In this section I look for the share of Na replaced by Li that brings the lattice parameter a of NaI (rock salt) to 6.308 Å, within 0.030 Å, with calculations done in VASP 6.6.1 at the PBEsol level. Only the settings 0, 25, 75 and 100 % were available for the runs.

The first run, at 75 %, gives 6.054 Å. Since the value is too low and a single run cannot tell which direction to move in, a second run at 100 % was needed, and it gives 5.902 Å. A linear estimate from the last two runs puts the target near 33 %, so I chose the nearest available setting, 25 %, where the result is 6.302 Å. With 6.302 Å at 25 %, the target of 6.308 Å is met, and the search was completed in three runs.